The aim is to find the strain along [010] under uniaxial stress that brings the volume per atom of HfO2 (Pca2_1) to 10.98 Å³, to within 0.01 Å³. Calculations use rev-vdW-DF2 in CP2K. We can run at -1.6, -0.8, 0, +0.8 and +1.6 % only.

The first run, at 0 %, gives 10.94 Å³.

So far the result is too low. Given that stretching a crystal usually gives it more volume, +0.8 % is the natural next step, and it gives 10.98 Å³.

Since this falls within the tolerance, no further run is needed.